Among 11 crystals that contain aluminium, the aim is one with a formation energy of −0.21 eV/atom, give or take 0.03 eV/atom. The formation energy is calculated with PET-OMAD-S in UPET for one candidate after another.

Earlier calculations already give the volume per atom of each candidate, as the table shows.

| candidate | volume per atom (Å³) |
|---|---|
| ScAl3C3 (P6_3/mmc) | 11.5 |
| ScAlIn2N4 (Cmmm) | 11.2 |
| AlGaIn8As10 (Cm) | 27.1 |
| AlPtW6 (Pm-3) | 15.3 |
| HfNbAlC (P-3m1) | 15.3 |
| Al3Ga2Sb4As (Imm2) | 27.6 |
| YSc3Al3N7 (R3m) | 10.3 |
| Ti2AlC (R-3m) | 13.7 |
| AlB5As2N4 (Cm) | 12.0 |
| ScAlCuAgS4 (I-4) | 20.4 |
| Al5Sb4As (Cm) | 27.8 |

Previous results offer a hint for crystals that contain aluminium: where the volume per atom is larger, the formation energy is mostly higher too. Starting with ScAlIn2N4, the calculation gives −0.65 eV/atom. To bring the value up, a crystal with a larger volume per atom is chosen: ScAlCuAgS4, at 20.4 Å³. It gives −0.97 eV/atom. That result for ScAlCuAgS4 does not fit the rule of thumb, showing that more than volume per atom is at play. More candidates remain to be tried. To bring the value up, a crystal with a larger volume per atom is chosen: Al5Sb4As, at 27.8 Å³. It gives −0.17 eV/atom. A straight line through the last two results puts the target at a volume per atom of about 27.4 Å³. Of the candidates left, Al3Ga2Sb4As comes nearest (27.6 Å³), and it gives −0.15 eV/atom. Here Al3Ga2Sb4As goes the wrong way, which shows that volume per atom is not the whole story. The search continues. Since the value is above the target, AlGaIn8As10 follows, its volume per atom of 27.1 Å³ being smaller. It returns −0.22 eV/atom. This crystal fits, and the search ends here.